**Search among crystals that contain potassium for a chosen band gap**

The target is a band gap of 1.19 eV, with a tolerance of 0.10 eV. The candidates are 10 crystals that contain potassium. The band gap comes from HSE06@PBE calculations in GPAW 26.7.0, one crystal at a time. Structures were relaxed beforehand with PBEsol.

Each candidate is listed below with its mean atomic mass, which is already known.

<table>
<tr><th>candidate</th><th>mean atomic mass (u)</th></tr>
<tr><td>K4SnTe4 (P-43m)</td><td>87</td></tr>
<tr><td>KAgO2 (P2_1/c)</td><td>45</td></tr>
<tr><td>K2PdSe2 (Immm)</td><td>69</td></tr>
<tr><td>K2ZnO2 (Immm)</td><td>35</td></tr>
<tr><td>K2NbBiO6 (R3)</td><td>48</td></tr>
<tr><td>K3TaO8 (I-42m)</td><td>36</td></tr>
<tr><td>K5NaSe3 (P-62m)</td><td>51</td></tr>
<tr><td>K2HBr (P4/mmm)</td><td>40</td></tr>
<tr><td>K5Sr2Sb3 (I4/mmm)</td><td>74</td></tr>
<tr><td>K2SnCl6 (Fm-3m)</td><td>46</td></tr>
</table>

Earlier data on crystals that contain potassium link the mean atomic mass to the band gap. A higher mean atomic mass there mostly means a smaller band gap. This directs the search.

The search starts with K5NaSe3. The result is 2.01 eV. This is too high. A crystal with a higher mean atomic mass is next: K2PdSe2, with 69 u. It gives 1.47 eV. A straight line through the last two results puts the target at a mean atomic mass of about 78 u. Of the candidates left, K5Sr2Sb3 comes nearest, with 74 u. It gives 1.15 eV. The search ends with this crystal, after three runs. Its result is within the tolerance.